A search among crystals that contain selenium for a chosen band gap

The task here is to find, among 13 crystals that contain selenium, a crystal whose band gap is 2.313 eV within 0.100 eV. Each candidate is calculated in turn with HSE06@PBE in GPAW. The crystal structures used here had been relaxed beforehand with PBE.

The table below gives the mean atomic mass of each candidate, which is known beforehand.

```
candidate	mean atomic mass (u)
Li3PSe2S2 (Fmm2)	34.2
Rb8SeS3 (Pm-3m)	71.6
SrAgSeCl (P4/nmm)	77.5
Ga2HgSe4 (I-4)	93.7
ZnPb2SeS2 (P3m1)	103.8
W3SeO12 (Pmm2)	51.4
Zn2HgTe2Se (I-4m2)	110.9
SiSe2 (I-42d)	62.0
GeSnSe2 (Cm)	87.3
K3SbSe4 (R3c)	69.4
ZnCd4Se5 (R3m)	91.0
GaAuGeTe2Se2 (C2)	107.5
MgGeSe2 (P3m1)	63.7
```

We know from earlier results that, within crystals that contain selenium, a higher mean atomic mass usually comes with a smaller band gap, and we let this guide the choice.

Our first calculation is for GaAuGeTe2Se2, and the result is 0.881 eV. This is too low, so the next candidate should have a lower mean atomic mass. We take SrAgSeCl, with a mean atomic mass of 77.5 u, and obtain 1.970 eV. Drawing a straight line through the last two results, we expect the target near a mean atomic mass of 68.1 u. The closest remaining candidate is K3SbSe4 (69.4 u), which yields 2.322 eV. With this value inside the tolerance, the search is complete after three runs, and this crystal is the one sought.